The aim here is to find the biaxial strain in the (10-10) plane at which CrRe2 (P-3m1) has a mean nearest-neighbour distance of 2.612 Å to within 0.006 Å. We address this with PBE in VASP. Runs are available at -2.4, -1.2, 0, +1.2 and +2.4 % and at no other settings.

At -2.4 %, the starting point, the result is 2.593 Å.

The value so far is too low. Since stretching a crystal usually moves its atoms apart, the next run moved to 0 %, which gave 2.652 Å.

A straight line through the last two runs reaches the target at about -1.6 %. The nearest available setting is -1.2 %, which gives 2.622 Å.

None of the settings gives a result within the tolerance. The target, 2.612 Å, falls between the results for -2.4 % and -1.2 %, which sit next to each other in the list. Of these, -1.2 % comes closer, with 2.622 Å, while a straight-line estimate between the two gives about -1.6 %.